### Finding the biaxial strain in the (11-20) plane that gives AlAgO2 (P6_3/mmc) a chosen volume per atom

Using the chgnet package with CHGNet 0.3.0, runs at several values of the biaxial strain in the (11-20) plane are made until the volume per atom of AlAgO2 (P6_3/mmc) is within 0.020 Å³ of 11.512 Å³. Runs are available only at the following settings: -1.5, -0.75, 0, +0.75 and +1.5 %.

At 0 %, the starting point, the result is 11.408 Å³. Going to +1.5 % is the natural next step, because the value is too low and stretching a crystal usually gives it more volume. The run at +1.5 % gives 11.635 Å³. Drawing a straight line through the last two results puts the target near +0.69 %. The closest setting on offer is +0.75 %, and it gives 11.521 Å³. This result is close enough to the target of 11.512 Å³, and the search stops after three runs.

The table below lists all of these runs in the order in which they were made.

\begin{tabular}{lr}
\hline
strain (\%) & volume per atom (Å³) \\
\hline
0 & 11.408 \\
1.5 & 11.635 \\
0.75 & 11.521 \\
\hline
\end{tabular}